The aim is the pressure that brings the lattice parameter a of In2SbAs (P-4m2) to 4.417 Å, within 0.008 Å. Calculations with PBE in VASP 6.6.1 answer this. Calculations are available only at 0, 2, 4 and 6 GPa.

The first run, at 0 GPa, gives 4.540 Å. As pressure usually shortens the lattice parameters and the result so far is too high, the search moves to 2 GPa, giving 4.476 Å.

From a straight line through the last two results, the target lies at about 3.8 GPa. We run at 4 GPa, the nearest setting available, and obtain 4.423 Å. The result matches the target of 4.417 Å within tolerance, and no further runs are needed.

The following table collects all runs from the preceding description, in the order in which they were made.

```
pressure (GPa),a (Å)
0,4.540
2,4.476
4,4.423
```